The task is to find which of 9 point defects in crystals that contain selenium has a change in volume per atom of 1.825 %, within 0.200 %. The change in volume per atom is calculated for one candidate at a time, with PBE+D3(BJ) in GPAW.

Previous calculations provide the distance to the site's neighbours of all candidates. The table below lists them.

| candidate | crystal structure | defect | mean distance to neighbours (Å) |
|---|---|---|---|
| Mo4TeSe3S4 | P3m1 | Bi-doped, cell of 36 atoms | 2.91 |
| GaIn3Se2S2 | R3m | As-doped, cell of 32 atoms | 2.61 |
| Hf3TiSe8 | P2/m | Br-doped, cell of 24 atoms | 2.77 |
| ZnSnSe2 | R3m | 14.3% Al | 2.37 |
| Se | P3_121 | Sb-doped, cell of 27 atoms | 2.66 |
| SnSeS | P3m1 | Nb-doped, cell of 24 atoms | 2.51 |
| GaInTeSe | R3m | 14.3% I, −1.5% biaxial strain in the (0001) plane | 2.83 |
| Sn2SeS3 | P3m1 | 8.33% I | 3.02 |
| W4Se3S5 | Pm | 25% In | 2.64 |

The choice of candidates is guided by earlier results. For point defects in crystals that contain selenium, those with a larger distance to the site's neighbours mostly have a larger change in volume per atom. The search starts with As-doped GaIn3Se2S2. The result is -0.757 %. This result is too low. A crystal with a larger distance to the site's neighbours is therefore next. This is GaInTeSe with 14.3% I, with a distance to the site's neighbours of 2.83 Å. It gives 0.179 %. The result is too low. So the search turns to a larger distance to the site's neighbours. The choice is Bi-doped Mo4TeSe3S4, at 2.91 Å. Its result is 2.805 %. This search found no crystal that meets the target of 1.825 %. After three runs, the expected distance to the site's neighbours lies between 2.83 Å and 2.91 Å. None of the candidates not yet tried has a value there. The closest result came from Bi-doped Mo4TeSe3S4, at 2.805 %.